The task: find the share of Te replaced by S at which In2TeC (R3m) has a lattice parameter b of 3.9365 Å, within 0.0100 Å. We calculate with revPBE+D3(BJ) in CP2K 2026.2. Runs are available at 0, 33.3, 66.7 and 100 % and at no other setting, so the answer must be one of these.

A first calculation at 100 % gives 3.8049 Å. Our first choice is the setting at one end of the range, and the result is too low. Only one side is left to search. We continue with 66.7 %, which gives 3.8568 Å. A linear estimate from the last two runs points to about 16 %. We run at 0 %, the closest setting we have, and get 3.9619 Å. Between 0 % and 66.7 % the value crosses the target, so 33.3 % comes next. It yields 3.9069 Å. No available setting meets the tolerance. The target of 3.9365 Å falls between 0 % and 33.3 %, of which 0 % comes closer with 3.9619 Å. Interpolating linearly between them, we expect the target at roughly 15 %.